Which of 11 crystals of space group P3m1 has a band gap of 2.16 eV, within 0.10 eV? We calculate the band gap with HSEsol in VASP, one candidate at a time. PBE supplies the relaxed structures on which these calculations rest. Our starting point is the mean atomic mass of each candidate, listed below.

| candidate | mean atomic mass (u) |
|---|---|
| HgZnTe2 | 130.29 |
| Ga2SbP | 73.05 |
| Al4GaInSb6 | 85.25 |
| LuYO3 | 62.37 |
| YAl2GaN4 | 33.58 |
| In2SbP | 95.59 |
| CdHgSeS | 106.01 |
| Al3As2P | 43.63 |
| LuScBi2O6 | 73.39 |
| Al2SbP | 51.67 |
| In3BN4 | 51.41 |

The choice follows a trend seen in earlier results for crystals of space group P3m1. Those with a higher mean atomic mass mostly have a smaller band gap.

We start with Ga2SbP, whose band gap comes out at 0.00 eV. That is too low, so we turn to a crystal with a lower mean atomic mass: YAl2GaN4, with 33.58 u. It gives 3.15 eV. Linear estimate: a mean atomic mass of about 45.98 u. Among the remaining crystals, Al3As2P (43.63 u) comes nearest, and its result is 2.02 eV. The three runs do not produce a match. We expect the wanted crystal to have a mean atomic mass between 33.58 u and 43.63 u, based on the results so far and the guiding rule, yet no untried candidate falls between these values. The closest result remains 2.02 eV, for Al3As2P.